# Finding the pressure that gives AlBN2 (Pmm2) a desired band gap

To find out which pressure gives AlBN2 (Pmm2) a band gap of 2.452 eV, within 0.007 eV, we carry out a series of LDA calculations in VASP. The crystal structures had been relaxed beforehand with r2SCAN+D3(BJ). Calculations are available only at the following settings: 0, 1.5, 3 and 4.5 GPa.

At 0 GPa, the first run gives 2.398 eV.

The opening run was placed at the edge of the range of settings. Its result fell short of the target, which leaves only the settings on one side to explore. Moving to 1.5 GPa gives 2.450 eV. That is close enough to the target of 2.452 eV, and the search stops.